The search seeks, among 13 crystals of three elements, one with a volume per atom of 12.387 Å³ to within 0.900 Å³, calculating each candidate in turn with PBE in VASP 6.6.1. The candidates, with their known mean atomic mass:

| candidate | mean atomic mass (u) |
|---|---|
| HfNbC2 (P4/mmm) | 73.9 |
| LuNi2B (P6_222) | 75.8 |
| GaAuSe2 (P3m1) | 106.2 |
| ScFeB4 (Pbam) | 24.0 |
| AlGa4Sb5 (Cm) | 91.5 |
| Ti5SiN8 (F-43m) | 27.1 |
| MnFe3P2 (Pm) | 47.4 |
| In4SbAs3 (Amm2) | 100.7 |
| LaLuSn6 (P4/mmm) | 128.3 |
| CsFeTe2 (C2/c) | 111.0 |
| TiBeB (P-6m2) | 22.6 |
| BaPd2P2 (P4/mmm) | 82.4 |
| NaVS2 (P-3m1) | 34.5 |

The choice is guided by earlier results for crystals of three elements, in which the volume per atom is mostly larger where the mean atomic mass is higher. For GaAuSe2, the first candidate, the volume per atom comes out as 26.815 Å³. The value is too high. HfNbC2 is calculated next, because its mean atomic mass of 73.9 u is lower. The result is 11.850 Å³. This meets the target of 12.387 Å³ within the tolerance, so the crystal is the one looked for.